The question here is which pressure brings the Fermi velocity of In2TeS (R-3m) to 7.96 ×10⁵ m/s, within 0.05 ×10⁵ m/s. We answer it with PBEsol calculations in GPAW. Runs are possible at 0, 1, 2 and 4 GPa, and at no other settings.

To begin with, a run at 0 GPa gives 7.54 ×10⁵ m/s. The opening run sat at one end of the range of settings, and its value was too low. With only one direction left to explore, we move to 1 GPa, which produces 7.69 ×10⁵ m/s. On a straight line through the last two points, the target sits at about 2.8 GPa. The closest setting available is 2 GPa, with a result of 7.83 ×10⁵ m/s. The step was in the right direction but too short, so we go on to 4 GPa and get 8.07 ×10⁵ m/s. The search ends without a match. Settings 2 GPa and 4 GPa sit next to each other and bracket the target of 7.96 ×10⁵ m/s, but both results miss it by more than the tolerance. Of the two, 4 GPa comes closer, with 8.07 ×10⁵ m/s. Drawing a straight line between them puts the target at roughly 3.1 GPa.